### The biaxial strain in the (010) plane at which NbZn2BiN4 (Pm) attains a given in-plane stress

The biaxial strain in the (010) plane is sought at which NbZn2BiN4 (Pm) has an in-plane stress of 1.623 GPa, within 0.300 GPa, using calculations with PBEsol in VASP 6.6.1. Runs could be performed at -1.5, -0.75, +0.75 and +1.5 % and at no other settings.

The search starts at -1.5 %, which gives -3.281 GPa. It is known that more stretching needs more tensile stress. As the current value is too low, the next run uses -0.75 % and gives -1.661 GPa. By a linear estimate from the last two runs, the target lies at about +0.77 %. The nearest setting, +0.75 %, yields 1.694 GPa. The search thus ends after three runs, the target of 1.623 GPa being met within the tolerance.